# The band gap of crystals of three elements and a search for a target value

We have 14 crystals of three elements to choose from. We want one with a band gap of 1.434 eV, give or take 0.100 eV. Each candidate is calculated in turn with r2SCAN in GPAW. The crystal structures were relaxed beforehand with a different method, r2SCAN+D3(BJ).

Here is the mean atomic mass of each candidate. These values are already known.

```json
[
  {"candidate": "ZrSnSe4", "structure": "P-3m1", "mean atomic mass (u)": 87.6},
  {"candidate": "AlB6N7", "structure": "Fmm2", "mean atomic mass (u)": 13.6},
  {"candidate": "Ga2SeS", "structure": "P3m1", "mean atomic mass (u)": 62.6},
  {"candidate": "Hg2SO4", "structure": "P2/c", "mean atomic mass (u)": 71.0},
  {"candidate": "PtWTe4", "structure": "P2_1/m", "mean atomic mass (u)": 148.2},
  {"candidate": "GePbP2", "structure": "P3m1", "mean atomic mass (u)": 85.4},
  {"candidate": "Ga4Se3S", "structure": "Cm", "mean atomic mass (u)": 68.5},
  {"candidate": "GeSnS4", "structure": "I4_1/a", "mean atomic mass (u)": 53.3},
  {"candidate": "ZnH6C2", "structure": "P2_1/c", "mean atomic mass (u)": 10.6},
  {"candidate": "HfSnS4", "structure": "P3m1", "mean atomic mass (u)": 70.9},
  {"candidate": "ZrSiTe", "structure": "P4/nmm", "mean atomic mass (u)": 82.3},
  {"candidate": "In2TeSe", "structure": "P-6m2", "mean atomic mass (u)": 109.1},
  {"candidate": "BiSbSe3", "structure": "R3m", "mean atomic mass (u)": 113.5},
  {"candidate": "HfSnCl8", "structure": "P-1", "mean atomic mass (u)": 58.1}
]
```

Earlier results give us a rule of thumb for crystals of three elements. When the mean atomic mass is higher, the band gap is mostly smaller. This guides which candidate we try.

Our first calculation is for PtWTe4. It gives 0.000 eV. We are below the target. So we look for a lower mean atomic mass. BiSbSe3, at 113.5 u, gives 0.370 eV. A straight line through the last two results puts the target at a mean atomic mass of about 13.7 u. Of the crystals left, AlB6N7 comes nearest, at 13.6 u. It gives 3.713 eV. From the last two results, a straight line points to a mean atomic mass of roughly 81.7 u. We take ZrSiTe, with 82.3 u, as the closest. It gives 0.000 eV. Using a straight line through the last two results, we aim for a mean atomic mass near 55.8 u. The best match left is HfSnCl8, at 58.1 u. It gives 2.994 eV. The linear estimate from the last two results is a mean atomic mass of about 70.7 u. HfSnS4, at 70.9 u, is the nearest one left. Its result is 1.497 eV. That is close enough to 1.434 eV. This crystal is the one we wanted.